At which pressure does the lattice parameter b of GeAs2Te3S (Imm2) reach 5.6656 Å, within 0.0060 Å? Calculations with PBE in VASP answer this. Calculations can be done at 0, 1, 2 and 3 GPa and at no other setting.

The first value, obtained at 0 GPa, is 5.7487 Å. It is known that pressure usually shortens the lattice parameters. With the current value too high, the search continues at 1 GPa, which yields 5.7040 Å. The last two runs, joined by a straight line, point to about 1.9 GPa. At 2 GPa, the nearest setting available, the result is 5.6658 Å. This agrees with 5.6656 Å to within the tolerance, and the search is complete.